### Finding the biaxial strain in the (001) plane that gives HfNiSn (half-Heusler) the wanted minimum direct gap

Goal: find the biaxial strain in the (001) plane at which the minimum direct gap of HfNiSn (half-Heusler) is 0.955 eV, give or take 0.008 eV. The calculations are done with LDA in FLEUR. The crystal structures had been relaxed with PBEsol before these calculations. Only a fixed set of settings is available for runs, namely 0, +1.2, +2.4 and +3.6 %.

Starting at +1.2 %, we get 1.015 eV. The value is too high, but one run does not show the direction. We try +2.4 % next and get 0.960 eV. That lands within the tolerance, so we are done after two runs.